**Selection among crystals of space group P6_3/mmc by density**

The task is to find which of 10 crystals of space group P6_3/mmc has a density of 8.1 g/cm³, within 0.3 g/cm³. The density is calculated for one candidate at a time with PBE in VASP. Known values of the mean atomic mass are available for all candidates and are given in the following table.

```
candidate	mean atomic mass (u)
RbF	52.2
GaFe3	59.3
Nb4AlC3	54.3
Na2S	26.0
GdCuSb	114.2
Na3P	25.0
Na3As	36.0
Zn4AlInO7	39.6
LiB	8.9
V2InC	57.2
```

Within crystals of space group P6_3/mmc, earlier results associate a higher mean atomic mass mostly with a higher density, which guides the choice.

1. Starting with Zn4AlInO7, the calculated density is 5.5 g/cm³.
2. The result is too low. The next candidate therefore has a higher mean atomic mass: GaFe3, at 59.3 u, which gives 8.1 g/cm³.

The value is within the tolerance of the target, so this is the crystal that was looked for, and two runs were needed.